We searched 14 crystals that contain lithium for a density of 2.6 g/cm³ within 0.2 g/cm³, running PBEsol in GPAW on one candidate at a time.

Below is the mean atomic mass of each candidate, which was known before the search.

| candidate | mean atomic mass (u) |
|---|---|
| LiIr (WC type) | 100 |
| LiScSeS (P3m1) | 41 |
| LiLaW2Se8 (I-4) | 95 |
| Li2MgCd (F-43m) | 38 |
| Ca2LiIn (Heusler) | 50 |
| Cs2LiSbCl6 (P4/mmm) | 61 |
| Li4Zn3GaAg8 (Pm-3m) | 72 |
| Li6HS2I (C2) | 23 |
| LiAl7 (P-6m2) | 24 |
| LiGaS2 (I-42d) | 35 |
| Li4GaIn2As (C2/m) | 50 |
| Li3Ag (I4/mmm) | 32 |
| Li4Al3GaC4 (P-43m) | 19 |
| LiInAsCl (R3m) | 58 |

Earlier results for crystals that contain lithium showed that those with a higher mean atomic mass mostly had a higher density, and this guided the choice.

We started with Cs2LiSbCl6, which gave 3.5 g/cm³. The value exceeded the target, so we moved to a lower mean atomic mass and took Ca2LiIn (50 u), which gave 3.0 g/cm³. Following a straight line through the last two points to a mean atomic mass of about 41 u, we chose LiScSeS (41 u). The result was 3.1 g/cm³. The result for LiScSeS moved away from the target, against the rule of thumb, so the mean atomic mass was not all that counted. The search went on. Since the result was too high, we chose LiGaS2, with a lower mean atomic mass of 35 u. It gave 2.9 g/cm³. A linear estimate from the last two results gave a mean atomic mass of about 26 u. The closest remaining candidate was LiAl7 (24 u), which gave 2.5 g/cm³. With this result the crystal was identified, and the search was complete.